Which of these 14 crystals of two elements reaches a longitudinal speed of sound of 10.92 km/s? A miss of up to 0.30 km/s is allowed. We compute the longitudinal speed of sound of one candidate after another, using PET-MAD-S 1.6 in UPET.

The mean atomic mass is already known for every candidate. It is listed below.

| candidate | mean atomic mass (u) |
|---|---|
| Si3Ge (C2/m) | 39 |
| TiAl (P4/mmm) | 37 |
| Ge9C (Cm) | 67 |
| TaIr3 (Cu3Au type) | 189 |
| RuSb2 (Pnnm) | 115 |
| NaSn3 (Cu3Au type) | 95 |
| BaSb2 (P6/mmm) | 127 |
| GaAs (R-3m) | 72 |
| WMo (Cmmm) | 140 |
| AlN (NiAs type) | 20 |
| Ga2Pt (antifluorite) | 112 |
| InI (CsCl type) | 121 |
| Si7C5 (Cm) | 21 |
| CaO (rock salt) | 28 |

We use a rule from earlier results for crystals of two elements. A higher mean atomic mass usually comes with a lower longitudinal speed of sound. This guides the choice.

1. Start with Si7C5. The calculated longitudinal speed of sound is 10.15 km/s.
2. That is too low. So we pick a crystal with a lower mean atomic mass: AlN, whose mean atomic mass is 20 u. It gives 11.10 km/s.

That matches 10.92 km/s. The search ends after two runs.